Among 13 films that contain germanium, the crystal with an electron affinity of 4.6 eV, within 0.1 eV, was searched for by calculating candidates individually with PBEsol in GPAW 26.7.0. The mean nearest-neighbour distance of each candidate, as obtained in earlier calculations, appears in the table below.

| candidate | crystal structure | film | mean nearest-neighbour distance (Å) |
|---|---|---|---|
| Ge4TeSeS2(010) | Cm | 5.9 Å | 2.4458 |
| GeSn2Te2Se(11-20) | P3m1 | 6.4 Å | 2.7117 |
| GeSnPCl(11-20) | R3m | 3.9 Å | 2.5308 |
| Ge2SnTe3(010) | Cm | 6.4 Å | 2.7224 |
| Si2GeC(100) | Pmn2_1 | 6.7 Å | 1.9808 |
| MgTiAu2Ge2(11-20) | R3m | 4.3 Å | 2.5173 |
| Ge4SnTe3Se2(010) | Cm | 4.1 Å | 2.6799 |
| GeSnSeS(110) | Pmc2_1 | 11.7 Å | 2.4981 |
| GeSnPbC(11-20) | R3m | 8.1 Å | 2.2947 |
| Si3GeC2(100) | C2 | 14.9 Å | 1.9656 |
| GeSnO4(110) | I4_1md | 4.6 Å | 1.8806 |
| Ge2SnSe3(11-20) | P3m1 | 4.0 Å | 2.5961 |
| ZrGeTe4(110) | Cmc2_1 | 3.8 Å | 2.6824 |

Earlier data for films that contain germanium suggest that the mean nearest-neighbour distance and the electron affinity vary in opposite directions: where the mean nearest-neighbour distance is larger, the electron affinity is mostly smaller. The choice of candidates followed this pattern.

1. GeSnPCl(11-20) was calculated first, with an electron affinity of 3.9 eV.
2. With the result below the target, the search moved to GeSnPbC(11-20), whose mean nearest-neighbour distance is smaller at 2.2947 Å, and obtained 4.0 eV.
3. The result lies below the target. The next candidate, Si2GeC(100), has a smaller mean nearest-neighbour distance (1.9808 Å) and gave 4.6 eV.

As the value lies within the tolerance, this is the crystal sought, found after three runs.